The aim is to find the strain along [1-100] under uniaxial stress that brings the mean nearest-neighbour distance of YScO3 (P3m1) to 2.1556 Å within 0.0010 Å. We calculate this with PET-OMat-S+D3(BJ) in UPET. We compute this quantity only at -3, -2, -1 and 0 %.

The first run, at 0 %, gives 2.1618 Å.

So far the value is too high. The known trend that stretching a crystal usually moves its atoms apart points toward −1 %, and the run there produces 2.1562 Å. This result lies within the tolerance, and the search ends.